Finding the pressure that gives Co2NiPdPt2 (C2/m) a target volume per atom

At which pressure does the volume per atom of Co2NiPdPt2 (C2/m) come to 13.092 Å³, within 0.020 Å³? We answer this with SevenNet-0 calculations in SevenNet. Runs are available at 0, 1.5, 3 and 6 GPa and at no other setting.

We start at 0 GPa and obtain 13.447 Å³. It is known that pressure lowers the volume per atom. As the present result is too high, the search continues with 1.5 GPa and finds 13.353 Å³.

A straight line through the two latest points meets the target near 5.7 GPa. At 6 GPa, the closest available setting, we obtain 13.093 Å³. That meets the target of 13.092 Å³ within the tolerance, and the search stops after three runs.